The question was which of 12 films that contain arsenic had an electron affinity of 4.350 eV, within 0.060 eV. The electron affinity was calculated for one candidate at a time with PBEsol in the unnamed code. Values of band gap from earlier calculations were available for all candidates and are given below.

\begin{tabular}{lrrr}
\hline
candidate & crystal structure & film & band gap (eV) \\
\hline
AlGaAsN(11-20) & P3m1 & 10.6 Å & 0.298 \\
Al5SbAs3P(11-20) & R3m & 8.1 Å & 0.851 \\
Al2GaInSbAs3(010) & Cm & 8.3 Å & 0.940 \\
Ba2ZnAsN(010) & P2\_1/m & 8.3 Å & 0.787 \\
Al3InAs4(010) & Cm & 10.2 Å & 1.342 \\
AlGa3As2P2(010) & Cm & 5.9 Å & 0.251 \\
GaIn2As3(11-20) & P3m1 & 4.2 Å & 1.516 \\
Ga2InAsP2(010) & Imm2 & 18.0 Å & 0.538 \\
Al4As3P(10-10) & – & 14 Å, P at the surface & 1.509 \\
AlGaIn4As6(010) & Cm & 6.3 Å & 0.371 \\
RbCd4As3(11-20) & R-3m & 4.5 Å & 1.035 \\
Ga2SbAs(11-20) & R3m & 4.2 Å & 1.202 \\
\hline
\end{tabular}

The search was guided by a trend seen earlier for films that contain arsenic: where the band gap was larger, the electron affinity was mostly smaller. The first candidate was Al3InAs4(010), whose electron affinity came out as 3.974 eV. Too low. The search moved to a smaller band gap and chose RbCd4As3(11-20), at 1.035 eV, which gave 3.048 eV. Against expectation, RbCd4As3(11-20) moved the result away from the target, showing that the band gap did not settle the matter. Since the value fell short of the target, the next candidate was AlGa3As2P2(010), with a smaller band gap of 0.251 eV. Its result was 5.041 eV. Taking a linear estimate through the two latest results, the target corresponded to a band gap of about 0.523 eV. Ga2InAsP2(010) came nearest with 0.538 eV and gave 4.469 eV. Since the value exceeded the target, the next candidate was Al5SbAs3P(11-20), with a larger band gap of 0.851 eV. Its result was 4.352 eV. This was the crystal sought, and the search ended after five runs.